Here the question is which of 11 sheets that contain bromine gives an energy above the bulk of 0.21 J/m². A deviation of 0.01 J/m² is allowed. The energy above the bulk is calculated candidate by candidate, using r2SCAN+D3(BJ) in VASP.

Earlier calculations give the mean nearest-neighbour distance of each candidate. The table lists them.

| candidate | form | mean nearest-neighbour distance (Å) |
|---|---|---|
| La2GeBr2 | 2 layers | 3.08 |
| CdBr2 | 5 layers | 2.79 |
| Ag2IBr | 2 layers | 2.77 |
| BiBr3 | 2 layers | 2.88 |
| TiPBr | 2 layers | 2.49 |
| ZrHf2TiBr4N4 | 2 layers | 2.27 |
| Zn2PBr | single layer | 2.35 |
| ZrBrN | single layer | 2.35 |
| IrBr3 | 2 layers | 2.50 |
| SbBr3 | single layer | 2.59 |
| CdGeBr6 | single layer | 2.53 |

Earlier results cover sheets that contain bromine. In them, the energy above the bulk is mostly lower where the mean nearest-neighbour distance is larger. This helps decide which candidate to try.

1. First comes ZrBrN. Its result is 0.24 J/m².
2. Too high. The next candidate needs a larger mean nearest-neighbour distance. That is TiPBr, at 2.49 Å. Its result is 0.42 J/m².
3. The result for TiPBr moved away from the target. This goes against the rule of thumb. So the mean nearest-neighbour distance is not all that counts. The search goes on. As the value exceeds the target, a candidate with a larger mean nearest-neighbour distance is chosen, namely La2GeBr2 (3.08 Å), which yields 0.21 J/m².

This crystal meets the target of 0.21 J/m². The search is complete.